# Screening crystals that contain cadmium for a target minimum direct gap

Goal: among 12 crystals that contain cadmium, find one with a minimum direct gap of 0.79 eV within 0.07 eV. The minimum direct gap is computed with PBEsol in FLEUR MaX-R8.1 for one candidate after another. I did not relax the structures in this step. They had been relaxed with PBE beforehand. The mean atomic mass of each candidate is known in advance, as listed here.

| candidate | mean atomic mass (u) |
|---|---|
| HfCd4SnO8 (P2/m) | 62.49 |
| Li2ZnCdP2 (R3m) | 42.27 |
| ZnCd3Se3S (Pm) | 83.95 |
| Zn4CdS5 (I-4m2) | 53.42 |
| CdHF (half-Heusler) | 44.14 |
| CdS (NiAs type) | 72.23 |
| Cd5Te2S3 (I-4m2) | 91.34 |
| Ca3CdF8 (Pm-3m) | 32.05 |
| ZnCdSe2 (P-4m2) | 83.93 |
| CdS (zinc blende) | 72.23 |
| CdTe (wurtzite) | 120.00 |
| CdPbS2 (P3m1) | 95.93 |

Earlier results for crystals that contain cadmium show that those with a higher mean atomic mass mostly have a smaller minimum direct gap. This relation guides the choice among the candidates.

I began with CdHF. Its minimum direct gap comes out as 2.10 eV. That is too high, so the next candidate should have a higher mean atomic mass. I chose CdS (NiAs type), whose mean atomic mass is 72.23 u. It gives 0.40 eV. Linear estimate from the last two results: a mean atomic mass of about 65.79 u. Nearest remaining candidate: HfCd4SnO8, with 62.49 u. Result: 0.78 eV. That is within tolerance of the target, so this is the crystal the search was for.